### Search over share of Al replaced by Ga for a specified volume per atom of ScAlN2 (P4/mmm)

Using MACE-MPA-0 in MACE, runs on ScAlN2 (P4/mmm) are made at several values of share of Al replaced by Ga until the volume per atom comes to 10.588 Å³, within 0.060 Å³. No settings other than 0, 33.3, 66.7 and 100 % could be computed in this series.

Starting at 66.7 %, the calculation yielded 10.718 Å³. As the value is too high and the direction is not yet known, a second point was calculated at 0 %. The result was 10.238 Å³. A straight line through the last two runs reaches the target at about 49 %. The nearest available setting, 33.3 %, gave 10.435 Å³. No available setting gives a result within the tolerance. The two settings on either side of the target of 10.588 Å³ are 33.3 % and 66.7 %, and the closer of them is 66.7 %, which gave 10.718 Å³. Linear interpolation between their results indicates a setting of about 51 %.